Which of 10 crystals of space group Pnma that contain oxygen has a band gap of 4.09 eV, within 0.20 eV? Candidates are calculated one by one with PBEsol in GPAW. All structures were relaxed with PBE before these calculations.

Available beforehand: mean atomic mass for every candidate.

| candidate | mean atomic mass (u) |
|---|---|
| TiSO5 | 23 |
| YScO3 | 36 |
| YHO2 | 30 |
| Li3AsO4 | 20 |
| CdSnO3 | 56 |
| ScHO2 | 19 |
| GaHO2 | 26 |
| TeO3 | 44 |
| BeAl2O4 | 18 |
| SeO3 | 32 |

For crystals of space group Pnma that contain oxygen, a higher mean atomic mass has mostly gone with a smaller band gap in earlier results. That trend steers the selection. Starting point TeO3, result 1.09 eV. This lies below the target. A crystal with a lower mean atomic mass is tried next: GaHO2, at 26 u. The result is 3.16 eV. The last two points, joined by a straight line, reach the target at mean atomic mass ≈ 18 u. Next BeAl2O4 (18 u): 6.01 eV. From a linear estimate, the target lies at a mean atomic mass of about 23 u. TiSO5 has 23 u and yields 2.16 eV. Straight-line estimate for mean atomic mass: 20 u. Of the remaining crystals, Li3AsO4 (20 u) comes closest. Result 4.11 eV. Target met. This crystal ends the search after five runs.